We want to find, among 10 crystals that contain caesium, one with a bulk modulus of 8.38 GPa give or take 0.70 GPa. Each candidate is calculated in turn using SIESTA with WC. From earlier calculations, the formation energy of every candidate is already known:

\begin{tabular}{lr}
\hline
candidate & formation energy (eV/atom) \\
\hline
CsPbBr2Cl (P4/mmm) & -1.5826 \\
Cs2AuBiBr6 (P4/mmm) & -1.2369 \\
CsBr (rock salt) & -2.1336 \\
CsKHfF6 (P3m1) & -3.6930 \\
Cs2BrCl (Heusler) & -2.1773 \\
CsBr (P6\_3/mmc) & -2.0672 \\
CsHfTlF6 (P3m1) & -3.4125 \\
CsLi3S2 (P-3m1) & -1.0689 \\
CsBr (CsCl type) & -2.1347 \\
Cs2IBr (Heusler) & -2.0235 \\
\hline
\end{tabular}

The search draws on a trend seen in earlier results for crystals that contain caesium: a higher formation energy mostly comes with a lower bulk modulus.

To begin, we calculate CsBr (P6_3/mmc) and obtain 10.90 GPa. We need to come down, so we try Cs2IBr, whose formation energy of −2.0235 eV/atom is higher. The calculation gives 15.01 GPa. For Cs2IBr, the value went the wrong way despite the rule of thumb. The formation energy does not tell the whole story. We need to come down, so we try CsLi3S2, whose formation energy of −1.0689 eV/atom is higher. The calculation gives 8.60 GPa. The result lies within the tolerance, which makes this crystal the answer.